Search of crystals of three elements by bulk modulus

Among 14 crystals of three elements, which one has a bulk modulus of 90 GPa, within 7 GPa? Calculations with MACE-MPA-0 in MACE 0.3.16 check one candidate at a time.

The volume per atom of every candidate is known from earlier calculations. Here they are.

<table>
<tr><th>candidate</th><th>structure</th><th>volume per atom (Å³)</th></tr>
<tr><td>CoNiPd2</td><td>Pmm2</td><td>13.4</td></tr>
<tr><td>Nb2MnSi6</td><td>C222</td><td>13.8</td></tr>
<tr><td>Ni2PtSi6</td><td>I4/mmm</td><td>14.5</td></tr>
<tr><td>Hf2TaC3</td><td>I4/mmm</td><td>12.0</td></tr>
<tr><td>SiSn2C3</td><td>Cmc2_1</td><td>14.2</td></tr>
<tr><td>NaTa2O6</td><td>Fd-3m</td><td>16.7</td></tr>
<tr><td>Nb2CoCu</td><td>P4/mmm</td><td>14.8</td></tr>
<tr><td>Co5Si3Ge2</td><td>P4/mmm</td><td>11.1</td></tr>
<tr><td>LiGaSe2</td><td>I-42d</td><td>24.2</td></tr>
<tr><td>SrSi2Sn2</td><td>P-3m1</td><td>26.7</td></tr>
<tr><td>Ni3RuSi8</td><td>P4/mmm</td><td>13.9</td></tr>
<tr><td>Ca4CdO5</td><td>Immm</td><td>14.0</td></tr>
<tr><td>Li6BiSb</td><td>P4/mmm</td><td>18.3</td></tr>
<tr><td>CaIn2C2</td><td>P2/m</td><td>18.8</td></tr>
</table>

Earlier results for crystals of three elements help here. In these, the bulk modulus is mostly lower when the volume per atom is larger.

Nb2CoCu is calculated first. Its bulk modulus is 160 GPa. This is too high, so we need a larger volume per atom. CaIn2C2 has 18.8 Å³. Its result is 66 GPa. A linear estimate from the last two results gives a volume per atom of about 17.8 Å³. The closest remaining candidate is Li6BiSb (18.3 Å³). Its result is 30 GPa. Li6BiSb went the wrong way, against the rule of thumb. The volume per atom alone does not decide the result. We continue. To raise the result, a crystal with a smaller volume per atom is taken: NaTa2O6 (16.7 Å³). Its result is 88 GPa. NaTa2O6 meets the target with 88 GPa.